Among 10 films that contain silicon, we look for a work function of 3.6 eV, with a tolerance of 0.1 eV. The work function is calculated with PBE in the unnamed code, one crystal after another.

Here are the mean nearest-neighbour distances of the candidates, from calculations done before.

```
candidate           crystal structure                   film  mean nearest-neighbour distance (Å)
WSiGe(010)                       Pmmn                  8.1 Å                                2.609
NiRuSiSn(100)                  Pmn2_1                  3.7 Å                                2.374
HfTiSi2(010)                   Pmc2_1                 10.3 Å                                2.517
Ir3Si2C(100)                        –  8 Å, C at the surface                                2.203
SiGe6C(11-20)                    P3m1                  5.8 Å                                2.252
Si3Ge2Sn2C3(11-20)                R3m                  5.4 Å                                1.993
CaZrSi2(010)                     Amm2                  8.2 Å                                2.640
NiIrSi2(010)                   Pmc2_1                 11.9 Å                                2.327
SrSi2(001)                     P4_132                  8.2 Å                                2.609
W3MoSi8(010)                     Cmmm                  3.9 Å                                2.515
```

Earlier work on films that contain silicon shows that their work functions mostly fall as their mean nearest-neighbour distances grow, so the mean nearest-neighbour distance of a candidate is a fair guide to its work function.

1. We start with W3MoSi8(010), which gives 4.5 eV.
2. Too high, so we pick a larger mean nearest-neighbour distance. For CaZrSi2(010), with 2.640 Å, we get 3.6 eV.

This crystal meets the target of 3.6 eV, so the search stops after two runs.